## ZnSiN2 (Pna2_1) with the thickness of a film with (010) faces varied to match a required electron affinity

The exercise asked at which thickness of a film with (010) faces the electron affinity of ZnSiN2 (Pna2_1) reached 3.36 eV, within 0.01 eV. Calculations with PBE+D3(BJ) in SIESTA 5.4.2 were used to answer it. The calculations started from structures that had been relaxed with PBE. Only 6.3, 9.5, 12.6 and 15.8 Å were open to calculation, so the answer had to be chosen from among these values.

Starting at 9.5 Å, we found 3.46 eV.

Too high, but one run alone did not reveal which way to move. A run at 6.3 Å followed and gave 3.56 eV.

The direction had been wrong. A run at 12.6 Å, on the other side, gave 3.40 eV.

The direction was right, though the step was too small. A run at 15.8 Å, further along, gave 3.36 eV.

With the result inside the tolerance around the target of 3.36 eV, the search finished after four runs.